# Finding the pressure that gives TaNb4N5 (C2/m) the right lattice parameter b

This search looks for the pressure that brings the lattice parameter b of TaNb4N5 (C2/m) to 3.051 Å, to within 0.002 Å, using r2SCAN in VASP. Because runs can only be performed at 0, 5, 10 and 15 GPa, the question comes down to choosing among these settings.

The search begins at 0 GPa, where the result is 3.066 Å. It is known that pressure usually shortens the lattice parameters. Since the value found so far is too high, the search shifts accordingly to 10 GPa, where the result is 3.036 Å. A linear estimate from the last two runs points to roughly 5.0 GPa, so the next run uses the nearest available setting, 5 GPa, and yields 3.051 Å. This is within the tolerance of the target value, so no further runs are needed.